PBE calculations in GPAW locate the thickness of a film with (10-10) faces that gives CuI (wurtzite) an electron affinity of 3.25 eV, within 0.02 eV. We can run calculations only at 3.7, 7.4, 11.1 and 14.9 Å.

We start at 14.9 Å and obtain 3.33 eV.

The search opens at the extreme end of the range, and the result there is too high. That leaves settings on one side only. We run 7.4 Å next and obtain 3.16 eV.

Since the results at 7.4 Å and 14.9 Å bracket the target, we try 11.1 Å, which lies in between, and get 3.26 eV.

The result lies within the tolerance, which ends the search after three runs.